The task is to find the share of Si replaced by Ge that gives Si (diamond) a Poisson's ratio of 0.2151 within 0.0006. Each run is an r2SCAN+rVV10 calculation in VASP. The set of possible settings is fixed: 0, 25, 50, 75 and 100 %.

I started at 50 %, which gives 0.2092. This falls short of the target. A second run at 75 % is needed to see which way to move, and it gives 0.2087. The direction was wrong. A run on the other side, at 0 %, gives 0.2182. A straight line through the last two runs reaches the target at about 24 %. The nearest available setting is 25 %, which gives 0.2149. This is close enough to 0.2151, and the search ends after four runs.